# Searching crystals of three elements for a target effective electron mass

The aim is to find, among 8 crystals of three elements, one with an effective electron mass of 0.30 mₑ to within 0.02 mₑ. Each candidate was calculated in turn with GLLB-SC in GPAW. Before the calculations, the structures were relaxed using PBEsol. The table gives the minimum direct gap of each candidate, taken from earlier calculations.

| candidate | structure | minimum direct gap (eV) |
|---|---|---|
| CdHgS2 | P-4m2 | 1.107 |
| BPC2 | P222_1 | 1.157 |
| Si3GeO8 | Pmmm | 6.456 |
| CdCO3 | R-3c | 5.987 |
| BaSb2O6 | P-31m | 5.772 |
| ScAl2N3 | P3m1 | 5.521 |
| BaTeSe | Cc | 1.179 |
| AgHS | Pmc2_1 | 2.297 |

For crystals of three elements, earlier results show that a larger minimum direct gap mostly goes with a larger effective electron mass. The choice of candidate follows this.

For CdCO3, the first candidate, the effective electron mass is 0.60 mₑ. That is too high, so next is a crystal with a smaller minimum direct gap: AgHS, at 2.297 eV. It gives 0.31 mₑ. This crystal matches the target of 0.30 mₑ, and the search stops.